## Searching crystals of space group P2_1/c for a given minimum direct gap

Among 9 crystals of space group P2_1/c, we seek a minimum direct gap of 4.9 eV, allowing a deviation of 0.1 eV. Calculations with r2SCAN in VASP proceed one candidate at a time. A relaxation with PBEsol precedes these calculations and fixes the crystal structures.

The table below gives the known mean atomic mass of each candidate.

```
candidate	mean atomic mass (u)
MgVBiO5	46
Sr2ZnWO6	52
ZrSe2	83
BaGa2As2	85
FeSbTe	102
CdP4	47
BaLa2ZrO6	60
YNbO4	41
LiYO2	32
```

The choice of the next candidate follows a trend seen in earlier results for crystals of space group P2_1/c: a higher mean atomic mass mostly comes with a smaller minimum direct gap. The search starts with MgVBiO5. Its minimum direct gap is 3.4 eV. We are below the target and move to LiYO2, whose mean atomic mass of 32 u is lower. This gives 4.9 eV. The crystal therefore satisfies the condition, and the search stops here.